At what pressure does the volume per atom of InAuO (P-42m) reach 19.09 Å³, to within 0.07 Å³? We answer this with calculations using PBEsol in the unnamed code. It should be borne in mind that the computations are limited to 0, 2, 4 and 6 GPa.

A first calculation at 0 GPa yields 19.65 Å³.

It is known that pressure lowers the volume per atom. With the present result too high, that points us towards 2 GPa, and the calculation there gives 19.11 Å³.

This lies within the tolerance, so we are finished after two runs.